The aim is to identify, among 11 crystals that contain bismuth, one with an effective electron mass of 0.81 mₑ within 0.04 mₑ. The candidates are calculated one after the other with r2SCAN+D3(BJ) in GPAW 26.7.0. From earlier calculations, the band gap is known for each of the candidates. The table below gives these values.

```
candidate	band gap (eV)
BiSbTe3 (C2/m)	0.43
AgBiF4 (R-3m)	2.79
BiSb3Te6 (Pm)	0.47
Hg3Bi2S2Cl8 (C2/m)	3.42
LiBiSCl2 (Cmcm)	2.72
Mg3Bi2S2Cl8 (C2/m)	2.25
Bi2Te3 (R-3m)	0.65
Bi2S3 (Pnnm)	0.85
BiTeI (P3m1)	1.48
BiSbI6 (P312)	2.18
Cd3Bi2S2Cl8 (C2/m)	3.03
```

The selection makes use of the observation, from earlier results for crystals that contain bismuth, that a larger band gap is mostly accompanied by a larger effective electron mass.

A value of 0.41 mₑ results for LiBiSCl2, the first candidate. A crystal with a larger band gap is needed because the last value is too low. The choice falls on Hg3Bi2S2Cl8 (band gap 3.42 eV), which gives 1.42 mₑ. A linear estimate from the last two results puts the target at a band gap of about 3.00 eV. The closest remaining candidate is Cd3Bi2S2Cl8 (3.03 eV), for which 0.81 mₑ is obtained. This crystal meets the target of 0.81 mₑ within the tolerance and is thus the one that was sought. The search required three runs.